Search among crystals of space group C222 that contain silver for a given maximum zone-centre phonon frequency without LO shift

Goal: which of 8 crystals of space group C222 that contain silver has a maximum zone-centre phonon frequency without LO shift of 276.29 cm⁻¹, within 7.00 cm⁻¹? Maximum zone-centre phonon frequency without LO shift calculated one candidate at a time, with MACE-MPA-0 in MACE.

Bulk modulus of the candidates, from earlier calculations:

\begin{tabular}{lr}
\hline
candidate & bulk modulus (GPa) \\
\hline
Al8CuAg3 & 86.0 \\
AgAuBi8 & 50.0 \\
Al8NiAgIr2 & 134.5 \\
Al8Cu3Ag & 98.3 \\
In8AgAu & 40.0 \\
Al8Cu2AgPt & 113.9 \\
CoAgSn8 & 51.5 \\
AgPdSn8 & 49.1 \\
\hline
\end{tabular}

Among crystals of space group C222 that contain silver, earlier results link a higher bulk modulus to a higher maximum zone-centre phonon frequency without LO shift in most cases. The choice follows this.

Started with AgAuBi8. Got 99.48 cm⁻¹. Under target, so higher bulk modulus next. Candidate Al8Cu2AgPt, bulk modulus 113.9 GPa. Result: 303.31 cm⁻¹. Linear estimate: bulk modulus near 105.4 GPa. Nearest remaining candidate is Al8Cu3Ag, at 98.3 GPa. Got 309.80 cm⁻¹. Al8Cu3Ag moved away from the target, against the rule of thumb. So bulk modulus is not all that counts. Search continues. Over target, so lower bulk modulus next. Candidate Al8CuAg3, bulk modulus 86.0 GPa. Result: 277.28 cm⁻¹. This crystal is the one we wanted. Search done after four runs.